# Pressure needed for a given mean nearest-neighbour distance in Li2AuGe (F-43m)

We look for the pressure that brings the mean nearest-neighbour distance of Li2AuGe (F-43m) to 2.6114 Å, within 0.0020 Å, using PBEsol calculations in VASP. Only the settings 0, 1.5, 3 and 4.5 GPa are available for runs.

First run: 0 GPa, giving 2.6609 Å. So far the value is too high, and pressure usually brings the atoms closer together. Hence the next run uses 3 GPa. Result: 2.6273 Å. Drawing a straight line through the last two results puts the target near 4.4 GPa. The run at 4.5 GPa, the nearest setting, gives 2.6127 Å. This lies within the tolerance of the target, so no further run is needed. Total: three runs.